Using UPET with PET-MAD-S 1.6, we calculate the shear modulus of 12 crystals of space group Cm one at a time, until one reaches 26.2 GPa within 3.0 GPa.

The table below lists the volume per atom for each candidate, as known from earlier calculations.

\begin{tabular}{lr}
\hline
candidate & volume per atom (Å³) \\
\hline
Al2Ga5InAs8 & 23.54 \\
Al3Ga2InP2N4 & 14.36 \\
TaNbP2 & 15.95 \\
Zn5Te4Se & 27.28 \\
Ga3In3Sb5As & 30.81 \\
AlGaInP3 & 22.01 \\
VW2CN2 & 9.79 \\
GaSi11 & 15.53 \\
WMoSbP3 & 16.46 \\
Cs2Rb2Se3S3 & 34.55 \\
Si5Ge4PbC2 & 18.67 \\
Y2ScAlGaN5 & 11.87 \\
\hline
\end{tabular}

Earlier results for crystals of space group Cm show that those with a larger volume per atom mostly have a lower shear modulus. This guides the choice of candidates. The first candidate is WMoSbP3, with a shear modulus of 110.8 GPa. Too high. Moving to a larger volume per atom, we try Zn5Te4Se (27.28 Å³) and get 25.4 GPa. That matches the target of 26.2 GPa, and the search among crystals stops here.